To find which of 12 crystals of space group C2 reaches an effective hole mass of 0.48 mₑ within 0.09 mₑ, we ran r2SCAN calculations in the unnamed code, one candidate at a time.

From earlier calculations we had the following values of minimum direct gap for the candidates.

```
candidate,minimum direct gap (eV)
Cd2Sn2AsP3,0.6
NaCuH2S2,2.9
GeC2O6,5.7
Mg2Ge2Sb3P,0.9
CdSi2SnO7,3.8
ScInSi2O7,4.3
Li2In2SeS3,2.5
Zn2Ge2Sb3P,0.4
Ge2CO6,4.7
Rb2Ag2SiGeO6,2.0
Cd2Ge2AsP3,0.9
Mg2ZnCd2HgTe6,1.4
```

The choice followed earlier results for crystals of space group C2, in which a larger minimum direct gap was mostly accompanied by a larger effective hole mass.

1. A first calculation for ScInSi2O7 gave 2.44 mₑ.
2. Too high. The next candidate, Mg2ZnCd2HgTe6, had a smaller minimum direct gap of 1.4 eV and came out at 0.27 mₑ.
3. From a linear estimate through the last two results, the target lay near a minimum direct gap of 1.7 eV. Of the candidates left, Rb2Ag2SiGeO6 came closest with 2.0 eV. It gave 1.20 mₑ.

The search ended without a match. Based on the results so far and the rule that guided the search, the wanted crystal should have had a minimum direct gap between 1.4 eV and 2.0 eV, but none of the untried candidates fell in that range. The closest result was that of Mg2ZnCd2HgTe6, at 0.27 mₑ.